Question for this entry: which of the 8 crystals of space group P4/mmm reaches a maximum zone-centre phonon frequency without LO shift of 360.8 cm⁻¹ (within 10.0 cm⁻¹)? Each candidate gets its own PET-OMat-S calculation in UPET.

From earlier calculations I already have the mean nearest-neighbour distance of each candidate:

| candidate | mean nearest-neighbour distance (Å) |
|---|---|
| CuHgPb2O4 | 2.134 |
| TiRuPb2O6 | 2.137 |
| Fe2Co4GePb | 2.513 |
| Co5NiCu2 | 2.473 |
| TaAlCu2 | 2.594 |
| Fe4Co3Pt | 2.466 |
| NbCo2Rh | 2.635 |
| CdPbSe2 | 2.999 |

Among crystals of space group P4/mmm, a larger mean nearest-neighbour distance has mostly gone with a lower maximum zone-centre phonon frequency without LO shift in earlier results, so I let that guide the choice.

The first candidate is TaAlCu2, and its maximum zone-centre phonon frequency without LO shift comes out as 280.5 cm⁻¹. That falls short, so I went to a smaller mean nearest-neighbour distance with Fe4Co3Pt (2.466 Å): 281.4 cm⁻¹. The result is below the target, so I picked TiRuPb2O6, with a smaller mean nearest-neighbour distance of 2.137 Å. Result: 635.4 cm⁻¹. The search turns up nothing further. What I have so far, together with the rule behind the search, places the wanted mean nearest-neighbour distance between 2.137 Å and 2.466 Å. I have no untried candidate in that range. My closest result remains 281.4 cm⁻¹, for Fe4Co3Pt.